Which of 11 sheets that contain aluminium reaches an ionisation energy of 4.859 eV, within 0.100 eV? Candidates are calculated one after another with PBE+D3(BJ) in Quantum ESPRESSO.

The band gap of each candidate is known from earlier calculations and is listed below.

```
candidate               form  band gap (eV)
AlBr3           single layer            4.0
AlCl3               5 layers            5.2
AlAuSe2             2 layers            0.5
Al2Cu2Bi2S3Cl8  single layer            1.4
MgAl2H8         single layer            4.7
AlB3P2N2        single layer            1.7
AlHO2           single layer            4.3
AlClO           single layer            5.8
AlBN2           single layer            3.3
Al2SeS          single layer            2.1
Al2PCl              2 layers            0.7
```

Among sheets that contain aluminium, a larger band gap has mostly gone with a higher ionisation energy in earlier results. The search uses this to choose candidates.

First run: Al2Cu2Bi2S3Cl8, giving 6.172 eV. The result is above target. Next is AlAuSe2, with a smaller band gap of 0.5 eV, giving 4.815 eV. With this result inside the tolerance, this crystal is the answer. The search ends.